## Strain along [111] under uniaxial stress required for a target minimum direct gap of MgSe (rock salt)

At which strain along [111] under uniaxial stress does the minimum direct gap of MgSe (rock salt) reach 2.671 eV, within 0.008 eV? Calculations with PBEsol+D3 in GPAW answer this. The accessible settings are limited to -3, -2, -1 and 0 %.

First run: −2 %, with 2.563 eV. This is too low, and one run does not show which way to go, so a second run follows at −1 %. It gives 2.618 eV. A straight line through the last two runs reaches the target at about 0.0 %. The nearest available setting, 0 %, gives 2.666 eV. This meets the target within the tolerance, and no further runs are needed.